We look for the biaxial strain in the (010) plane at which Hg2SeS (Cm) has a density of 7.645 g/cm³. A deviation of up to 0.008 g/cm³ is accepted. Each run is a PBEsol calculation with VASP. Only the settings 0, +0.8, +1.6 and +2.4 % are available for runs.

The first run, at +1.6 %, gives 7.698 g/cm³.

The search stands at a value that is too high. It is known that stretching a crystal usually lowers its density. Following that, the next setting is +2.4 %. It gives 7.644 g/cm³. That is within the tolerance of the target. The search ends here.